Which of the crystals that contain aluminium has the wanted band gap

Search among 9 crystals that contain aluminium for one with a band gap of 2.0 eV, with a tolerance of 0.1 eV. The band gap of each candidate is calculated in turn, with LAK in VASP 6.6.1. The table below collects the formation energy of each candidate, known from previous calculations.

```
candidate	structure	formation energy (eV/atom)
HfAlPd2	Heusler	-0.7259
Al3W2	I4/mmm	0.0664
Al2InF9	P-3m1	-3.5946
Li2Al3AgTe6	P31m	-0.4679
Al6Ni2Ru	P-3m1	-0.3366
AlBPN	P3m1	-0.8577
InAlN2	P4/mmm	-0.3295
AlGaPN	P3m1	-0.5920
Al3Cu	C2/m	-0.0458
```

Earlier results for crystals that contain aluminium show that those with a higher formation energy mostly have a smaller band gap. This guides the choice among the candidates.

Starting with HfAlPd2, the result is 0.0 eV. Since this falls short, a candidate with a lower formation energy is chosen: AlBPN (-0.8577 eV/atom), which returns 2.0 eV. Found it. This crystal meets the tolerance after two runs.